The task is to find the biaxial strain in the (0001) plane at which LiScS2 (R-3m) has a density of 2.940 g/cm³, to within 0.006 g/cm³. The calculations use PBE+D3(BJ)-ATM in the unnamed code. The calculations can be set up for the following settings and no others: -3, -2, -1 and 0 %.

A first run at -2 % returns 2.895 g/cm³.

It is known that stretching a crystal usually lowers its density. The value so far is too low, so the next run uses -3 %, with a result of 2.938 g/cm³.

This meets the target of 2.940 g/cm³ within the tolerance, and the search stops.